Using SevenNet-l3i5 in SevenNet 0.13.0, we calculate the transverse speed of sound of 11 crystals of space group Imm2 one by one until one reaches 2.2 km/s, within 0.1 km/s.

The following table collects the volume per atom of the candidates from earlier calculations.

| candidate | volume per atom (Å³) |
|---|---|
| In3As2P | 28.591 |
| YNbO4 | 22.633 |
| AlB2P3 | 13.811 |
| AlGa2In2Sb5 | 32.418 |
| AlGaInP3 | 22.651 |
| MgSc2ZnAl2O8 | 10.996 |
| Co3Pd | 12.306 |
| Ga2In3As5 | 27.212 |
| FeCoNiSi6 | 12.838 |
| In8Sb6AsP | 34.405 |
| CoNiCu | 10.935 |

Earlier data on crystals of space group Imm2 show a tendency that helps here. Those with a larger volume per atom mostly have a lower transverse speed of sound, and the next candidate is chosen accordingly.

The search starts with YNbO4, which gives 2.4 km/s. The value is too high. A larger volume per atom should help, so AlGaInP3 (22.651 Å³) is next. Its result is 3.2 km/s. The result for AlGaInP3 moved away from the target, against the rule of thumb, so the volume per atom is not all that counts. The search continues. Since the result lies above the target, we turn to a crystal with a larger volume per atom. This is AlGa2In2Sb5, at 32.418 Å³, and it gives 1.7 km/s. A linear estimate through the last two results gives a volume per atom of about 29.162 Å³. Next is In3As2P, with 28.591 Å³, the closest among the remaining candidates. The result is 2.2 km/s. With this result the search is complete, and this is the crystal that was looked for.